To find which of 13 crystals that contain scandium has a formation energy of -2.1340 eV/atom within 0.0700 eV/atom, I calculated the candidates one by one with PBEsol in VASP.

The table below gives the mean nearest-neighbour distance of every candidate, taken from earlier calculations.

```
candidate         structure  mean nearest-neighbour distance (Å)
KSc2AgS4               P2/m                                2.632
Y3Sc2InN6                Pm                                2.290
YSc4AlN6                 Cm                                2.164
Sc2TeS2                Immm                                2.608
ScCdPS                  R3m                                2.483
ScAgO3     cubic perovskite                                2.133
ScAuSn             P6_3/mmc                                2.837
YSc2In2N5              Amm2                                2.267
Sc3HfN4               Pm-3m                                2.234
ScCuTeO                Pmm2                                2.180
SrSc2PbO6            P4/mmm                                2.208
LuMgScGe2              Cmmm                                2.670
MgSc4NiO8             F-43m                                2.033
```

For crystals that contain scandium, earlier calculations show that the formation energy mostly rises with the mean nearest-neighbour distance: a larger mean nearest-neighbour distance usually comes with a higher formation energy. This guided my choice. The first candidate is SrSc2PbO6, whose formation energy comes out as -2.4371 eV/atom. Since the result falls short of the target, the next candidate has a larger mean nearest-neighbour distance. I took Y3Sc2InN6 (2.290 Å) and obtained -1.5728 eV/atom. A straight line through the last two results puts the target at a mean nearest-neighbour distance of about 2.237 Å. Of the remaining candidates, Sc3HfN4 comes nearest (2.234 Å), and it gives -2.1396 eV/atom. The calculation for Sc3HfN4 gives -2.1396 eV/atom, which meets the target of -2.1340 eV/atom.